### Working out the strain along [111] under uniaxial stress needed for a given volume per atom in NbC (zinc blende)

We used UPET with PET-OMat-S to work out which strain along [111] under uniaxial stress gave NbC (zinc blende) a volume per atom of 14.402 Å³, allowing 0.005 Å³ either way. Only the settings -0.75, 0, +0.75 and +1.5 % are admissible for the calculations.

To begin with we ran at 0 %, and the result was 14.369 Å³.

Since stretching a crystal usually gives it more volume, and our value was too low, we went to +1.5 % next. It came out at 14.436 Å³.

The linear estimate from the last two runs put the target at about +0.74 %, so we went to +0.75 %, the nearest available setting. That gave 14.404 Å³.

So we had hit the target within the tolerance and stopped.